Crystals of space group P-6m2 selected by their minimum direct gap

We ask which of 10 crystals of space group P-6m2 has a minimum direct gap of 3.556 eV, within 0.050 eV. The minimum direct gap is calculated with SCAN in GPAW, one candidate at a time.

Earlier calculations provide the volume per atom for all of the candidates, summarised in the table that follows.

| candidate | volume per atom (Å³) |
|---|---|
| KZnP | 23.97 |
| KZnSb | 30.72 |
| KZnAs | 26.05 |
| BaLiAs | 27.31 |
| Y2Se2S | 29.61 |
| KSr2AsBr2 | 33.99 |
| CaCdAsCl | 28.34 |
| LiInO2 | 12.24 |
| LiScO2 | 11.34 |
| K2Be2AsP | 21.57 |

The choice of candidates is guided by earlier results for crystals of space group P-6m2, in which a larger volume per atom usually came with a smaller minimum direct gap. The first candidate is KZnP, and its minimum direct gap comes out as 1.327 eV. Since the value is too low, we move to a crystal with a smaller volume per atom, namely LiScO2 at 11.34 Å³. Its result is 3.522 eV. Since this result falls within the tolerance, this is the crystal that was sought, found after two runs.